# Finding the biaxial strain in the (001) plane that gives TiNbRu2 (Pmma) a wanted in-plane stress

The aim is to find the biaxial strain in the (001) plane at which TiNbRu2 (Pmma) has an in-plane stress of 5.532 GPa, to within 0.500 GPa. Runs are made with PET-OMAD-S in UPET. Possible runs are restricted to the settings -2, -1, +1 and +2 %.

The first run, at -1 %, gives -2.860 GPa. Current value: too low. Because more stretching needs more tensile stress, the search moves toward +1 %. Result: 2.757 GPa. A straight line through the last two runs reaches the target at about +2.0 %. The nearest available setting is +2 %, which gives 5.254 GPa. Since this lies within the tolerance, the setting is accepted and the search ends.